At which biaxial strain in the (001) plane does the mean nearest-neighbour distance of Y3NbO7 (Cmcm) reach 2.091 Å, within 0.001 Å? This is determined by calculations with HSE06 in the unnamed code. Only the settings 0, +0.8, +1.6 and +2.4 % are available for calculation.

The search begins at +0.8 %, which gives 2.084 Å.

Because stretching a crystal usually moves its atoms apart, and the value obtained so far is too low, the search was moved to +1.6 %. This run gave 2.091 Å. This is within the tolerance, and the search ends.